Our aim is to find the biaxial strain in the (100) plane at which PbS2 (I4/mcm) has an in-plane stress of 0.304 GPa, within 0.060 GPa. To this end we carry out a series of r2SCAN calculations in VASP. The calculations, however, can be carried out only at -1, -0.5, +0.5 and +1 %, so any answer has to come from among these settings.

The search opens with a run at -1 %, which gives -0.684 GPa.

We know that more stretching needs more tensile stress. With the current value too low, this points us toward +0.5 %, and the run there gives 0.312 GPa.

That falls within the tolerance, so no further runs are needed, and the search is complete after two runs.